The question here is which biaxial strain in the (111) plane brings the density of GaIn3P4 (P-43m) to 4.607 g/cm³, with a tolerance of 0.020 g/cm³. The runs were done with SevenNet-l3i5 in SevenNet 0.13.0. Runs are possible only at the following settings: -2.4, -1.2, 0, +1.2 and +2.4 %.

Our first run is at 0 %. It yields 4.477 g/cm³.

The current result is too low. We know that stretching a crystal usually lowers its density, so we move to −1.2 %, and the value there is 4.556 g/cm³.

From the last two runs, a linear estimate places the target at about −2.0 %. At −2.4 %, the nearest available setting, we obtain 4.638 g/cm³.

There is no setting that works here. The target of 4.607 g/cm³ falls between the results for −2.4 % and −1.2 %, two neighbouring settings, and both miss it by more than the tolerance. −2.4 % is nearer, at 4.638 g/cm³. A straight-line estimate gives about −1.9 %.